We sought the share of Cl replaced by I at which the band gap of CsSrCl3 (P1) reaches 4.854 eV to within 0.060 eV, using PBEsol calculations in VASP. The crystal structures used in these calculations had previously been relaxed with PBE. Runs are available at 0, 33.3, 66.7 and 100 % and at no other settings.

The search started at 33.3 %, where the value obtained was 4.308 eV. The value is too low, and one point alone does not indicate the direction of the trend. A second run at 100 % gave 3.542 eV. The step took the value away from the target. A run on the other side, at 0 %, returned 4.837 eV. With this value inside the tolerance, the search was concluded.